The target was a maximum zone-centre phonon frequency without LO shift of 255 cm⁻¹, within 20 cm⁻¹, among 10 crystals of three elements. Each candidate was calculated separately with PET-OMat-S in UPET 0.3.1.

The candidates and their known values of mean atomic mass were as follows.

```
candidate          mean atomic mass (u)
SrTiO3 (P6_3/mmc)                 36.70
AlNi4Ge3 (Im-3m)                  59.96
Li2ZnSi3 (P3m1)                   27.25
InB4P5 (Cm)                       31.29
Cd5Te2S3 (R3m)                    91.34
Zr3VB4 (Pm)                       45.98
Sr3Tc2O8 (R-3m)                   44.99
SrLi2Ga (R-3m)                    42.81
Ta3SiC4 (P-43m)                   77.37
Ni9PdPt2 (Cmmm)                   85.40
```

The choice of candidates followed earlier results for crystals of three elements, in which a higher mean atomic mass mostly came with a lower maximum zone-centre phonon frequency without LO shift.

First, Zr3VB4 was calculated, giving 752 cm⁻¹.

The result exceeded the target, and Cd5Te2S3, whose mean atomic mass was 91.34 u, was chosen for its higher mean atomic mass. It gave 272 cm⁻¹.

This was the crystal that had been looked for, and the search ended.